The volume per atom of K2NaAlF6 (Fm-3m) is to reach 14.139 Å³, within 0.030 Å³, by a suitable choice of biaxial strain in the (110) plane. Calculations with revPBE+D3(BJ) in SIESTA find it. We may compute the crystal at 0, +1, +2 and +3 % and at no other setting.

We begin at +1 % and obtain 13.965 Å³. Because stretching a crystal usually gives it more volume, a result that is too low calls for +3 % next. It gives 14.353 Å³. The last two runs, joined by a straight line, meet the target at about +1.9 %. At +2 %, the nearest setting, the result is 14.154 Å³. This matches 14.139 Å³ within the tolerance, which ends the search.